Finding the biaxial strain in the (001) plane that gives NiSi (Pnma) a chosen volume per atom

In this search, the setting that changes is the biaxial strain in the (001) plane, and the goal is a volume per atom of 12.13 Å³ for NiSi (Pnma), within 0.01 Å³. All runs use MACE-MPA-0 in MACE 0.3.16. The calculations can only be carried out at a fixed set of settings, namely 0, +0.5, +1 and +1.5 %.

Starting at 0 %, the calculation returns 12.08 Å³. It is known that stretching a crystal usually gives it more volume. Because the result obtained so far is too low, the next run uses +1 %, and it yields 12.19 Å³. A straight line through the last two runs reaches the target at about +0.45 %. The nearest available setting is +0.5 %, which gives 12.13 Å³. The target of 12.13 Å³ has now been reached closely enough, and the search finishes after three runs.